Which of the crystals of space group P-4m2 has the wanted Young's modulus

This search goes through 14 crystals of space group P-4m2 to find one with a Young's modulus of 35.40 GPa, within 7.00 GPa. Candidates are calculated one by one with r2SCAN, using the unnamed code.

The table below lists the mean nearest-neighbour distance for each candidate. These values come from earlier calculations.

```
candidate    mean nearest-neighbour distance (Å)
Y2O3                                        2.26
GaInSb2                                     2.72
Zn2SeO                                      2.17
GaInP2                                      2.43
GaInAs2                                     2.52
MgCdTe2                                     2.81
AlInAs2                                     2.51
Al2AsP                                      2.40
Al2GaInSb4                                  2.69
Ga2SbP                                      2.47
HgCdTe2                                     2.84
Nb5VNi2                                     2.56
GaInN2                                      2.02
Ga3CuAs2Se2                                 2.43
```

To decide which candidate to try, we use what is known about crystals of space group P-4m2. Earlier results show that those with a larger mean nearest-neighbour distance mostly have a lower Young's modulus. The first calculation is for GaInP2 and gives 109.72 GPa. This is too high, so the next candidate should have a larger mean nearest-neighbour distance. We take MgCdTe2, whose mean nearest-neighbour distance is 2.81 Å. It gives 36.90 GPa. The result lies within the tolerance around the target, which makes this crystal the answer to the search.